The task is to find the strain along [0001] under uniaxial stress at which NiTe2 (CdI2 type) has a density of 7.99 g/cm³, allowing a deviation of 0.01 g/cm³. To do so, we perform calculations with PBE+D3(BJ) in VASP. Only the settings -3, -2, -1 and 0 % are available for the calculations.

Our starting point is -2 %, which gives 8.07 g/cm³. The current value is too high. From physics we expect the following: stretching a crystal usually lowers its density. Following this, we continue with -1 % and obtain 8.03 g/cm³.

A straight line through the last two results reaches the target at about 0.0 %. The nearest available setting is 0 %, which gives 7.99 g/cm³. Since this value is close enough to the target of 7.99 g/cm³, the search is complete. It took three runs.

Each run mentioned in this section appears in the table below, in chronological order.

| strain (%) | density (g/cm³) |
|---|---|
| -2 | 8.07 |
| -1 | 8.03 |
| 0 | 7.99 |